Which of 12 crystals that contain aluminium has a bulk modulus of 67 GPa, within 5 GPa, is examined here with PET-OMAD-S in UPET, the bulk modulus being calculated for one candidate at a time.

Values of the formation energy are available from earlier calculations for all candidates and are collected in the table below.

| candidate | structure | formation energy (eV/atom) |
|---|---|---|
| AlIn2Bi2P | I-4m2 | 0.03 |
| ScAlGaBP4 | Pm | −0.41 |
| Li3Al2 | R-3m | −0.18 |
| Al7SbAs5P | R3m | −0.38 |
| AlGa3In2Sb6 | P31m | −0.09 |
| Al2In2Sb3As | Pm | −0.11 |
| Al5SbAs4 | R3m | −0.35 |
| Al3InSb3As | Pm | −0.14 |
| TiAlCuIr | F-43m | −0.66 |
| ScAl6GaN8 | P1 | −1.38 |
| CaAl2 | I4/mmm | −0.12 |
| Al2GaIn3Sb6 | C2 | −0.09 |

Among crystals that contain aluminium, a higher formation energy has been found in earlier results to go mostly with a lower bulk modulus, and the selection was guided accordingly.

Calculation of TiAlCuIr as the first candidate yields 179 GPa. The value is too high, and AlGa3In2Sb6, having a higher formation energy of −0.09 eV/atom, is therefore examined. It gives 45 GPa. From a straight line through the last two points, the target is expected near a formation energy of −0.18 eV/atom. Among those remaining, Li3Al2 (−0.18 eV/atom) is nearest, and its calculation gives 38 GPa. The value for Li3Al2 does not follow the rule of thumb and lies further from the target. Other factors besides the formation energy must therefore play a role, and the search goes on. To raise the result, a crystal with a lower formation energy is selected: Al7SbAs5P (−0.38 eV/atom). Its calculation yields 66 GPa. The target of 67 GPa is reached within the tolerance, and the search was completed after four runs with this crystal.